### Searching among films that contain antimony for a chosen minimum direct gap

We want to find, among 12 films that contain antimony, one whose minimum direct gap is 1.16 eV to within 0.04 eV. Each candidate is calculated in turn with PBE in Quantum ESPRESSO. The table below lists the mean nearest-neighbour distance of each candidate, taken from earlier calculations.

| candidate | crystal structure | film | mean nearest-neighbour distance (Å) |
|---|---|---|---|
| La2AgIrSb2(11-20) | R3m | 4.7 Å | 2.772 |
| CdSb(001) | Pbca | 4.4 Å | 2.775 |
| SrCaCu2Sb2(11-20) | P-3m1 | 6.8 Å | 2.753 |
| InSb(110) | zinc blende | 11.7 Å | 2.861 |
| In2BiSb(110) | – | 9 Å, Bi at the surface | 2.874 |
| MgSb2O6(100) | P4_2/mnm | 9.5 Å | 1.989 |
| Al3SbAs2(110) | – | 12 Å, Sb at the surface | 2.489 |
| Na3Li3Sb2(11-20) | P3m1 | 12.7 Å | 2.914 |
| In3SbAsP(100) | – | 9 Å, As at the surface | 2.650 |
| AlGa3Sb2As2(11-20) | P3m1 | 8.4 Å | 2.515 |
| Al2SbP(11-20) | R3m | 16.6 Å | 2.450 |
| AlGaSbAs(11-20) | P3m1 | 4.2 Å | 2.506 |

In earlier results for films that contain antimony, the mean nearest-neighbour distance and the minimum direct gap mostly move in opposite directions, those with a larger mean nearest-neighbour distance having a smaller minimum direct gap. We follow this trend in choosing. For AlGaSbAs(11-20), the first candidate, the result is 1.65 eV. The result is too high. Following the rule of thumb, we pick CdSb(001), which has a larger mean nearest-neighbour distance of 2.775 Å, and obtain 1.16 eV. This is the crystal that was sought, so the search ends here.